The question here is at which thickness of a film with (110) faces the mean nearest-neighbour distance of ZnCdTe2 (I-42d) reaches 2.6167 Å, within 0.0020 Å. It is answered with PET-OMAD-S calculations in UPET 0.3.1. For this question the available runs cover 4.5, 6.7, 8.9 and 11.1 Å only.

The first run, at 8.9 Å, gives 2.6432 Å.

That is above the target, but one run alone does not reveal the direction to take. A second run at 11.1 Å yields 2.6469 Å.

The value moved in the wrong direction, so the search turns around to 6.7 Å, which yields 2.6327 Å.

That moved toward the target without reaching it. Going further, to 4.5 Å, gives 2.6162 Å.

The result lies within the allowed deviation from the target, so the search ends after four runs.